Using rigid-ion Morse in LAMMPS, we search for the strain along [010] under uniaxial stress at which the volume per atom of Si3GeO8 (C2) equals 14.279 Å³, give or take 0.050 Å³. Calculations are available only at -2.4, -1.2, 0, +1.2 and +2.4 %, so the answer has to be one of these settings.

The first run, at +1.2 %, gives 14.754 Å³. 0 % is the next choice: the value is too high, and stretching a crystal usually gives it more volume. It yields 14.489 Å³. Fitting a straight line to the last two runs puts the target at about -1.0 %. We take -1.2 %, as close as we can get, and find 14.282 Å³. The run at -1.2 % gives 14.282 Å³ and so meets the target. In total we needed three runs.